The mean nearest-neighbour distance of CsInSO (Pmm2) is to be brought to 2.392 Å, within 0.003 Å, by choosing the pressure. The calculations use Quantum ESPRESSO with PBE. Calculations can be done at 0, 1.5, 3 and 4.5 GPa and at no other setting.

The search begins at 0 GPa, with a result of 2.415 Å. It is known that pressure usually brings the atoms closer together. With the current value too high, the search continues at 3 GPa, which yields 2.374 Å. A straight line through the two latest results crosses the target near 1.7 GPa. The closest available setting is 1.5 GPa, and it yields 2.393 Å. This agrees with 2.392 Å to within the tolerance, and the search is complete.

For reference, the runs are listed below in the sequence in which they were performed.

| pressure (GPa) | mean nearest-neighbour distance (Å) |
|---|---|
| 0 | 2.415 |
| 3 | 2.374 |
| 1.5 | 2.393 |